We want the biaxial strain in the (100) plane at which the mean nearest-neighbour distance of TiSiO4 (I4_1md) reaches 1.8082 Å, within 0.0010 Å, and we find it with PBE calculations in Quantum ESPRESSO 7.5. The runs are limited to -1.5, -0.75, 0, +0.75 and +1.5 %, and nothing in between.

At 0 %, our first calculation gives 1.8029 Å. Right now we are too low. Here the physics helps: stretching a crystal usually moves its atoms apart. That points us to +0.75 %, which gives 1.8089 Å. That is within the tolerance, so we stop here after two runs. We can interpolate between the runs to find where exactly 1.8082 Å falls: at about +0.663 %.